**Among crystals that contain aluminium, one with the right band gap**

Which of 11 crystals that contain aluminium has a band gap of 1.5 eV, within 0.2 eV? To find out, the band gap is calculated with G0W0@PBE in VASP 6.6.1, one candidate at a time. Before these calculations, the crystal structures were relaxed with PBE.

The following table lists the known mean atomic mass of each candidate.

```
candidate   structure  mean atomic mass (u)
Al2InN3         P-3m1                    35
AlGaO3            R32                    29
Al5Sb2As2P         C2                    56
AlBO3            R-3c                    17
LaScAl2O6      P4/mmm                    33
AlGa2As3        I-4m2                    65
YAl3N4             Pm                    28
AlBPN            P3m1                    21
Al3Ga3AsP5         P1                    43
AlIn2BN4           Cm                    40
Al3As2P        Cmc2_1                    44
```

The search is guided by earlier results for crystals that contain aluminium, in which a higher mean atomic mass usually came with a smaller band gap.

We begin with AlBO3. Its band gap comes out as 8.5 eV. The result is too high. Aiming lower, we pick a candidate with a higher mean atomic mass, namely AlGa2As3 with 65 u, and obtain 1.4 eV. That matches the target of 1.5 eV within the tolerance, so the search ends with this crystal.